This search goes through 8 crystals of space group Fddd to find one with a lattice parameter b of 9.23 Å within 0.05 Å. The calculations use MACE-MPA-0+D3(BJ) in MACE 0.3.16, one crystal at a time. For all candidates, the mean atomic mass is known in advance. The values are as follows.

```
candidate,mean atomic mass (u)
Na2SeO4,27
Hg2GeO4,77
Hg2SiO4,70
Rb2Pd3Se4,90
Na2SO4,20
K3Ca2SbO6,35
Li2SO4,16
Au2SO4,70
```

The choice of candidates is guided by earlier results for crystals of space group Fddd, in which a higher mean atomic mass mostly came with a larger lattice parameter b.

For K3Ca2SbO6, the first crystal calculated, the result is 9.86 Å. The result lies above the target. We therefore move to a lower mean atomic mass and calculate Li2SO4 (16 u), which yields 9.22 Å. This is the crystal that was looked for, so the search ends here.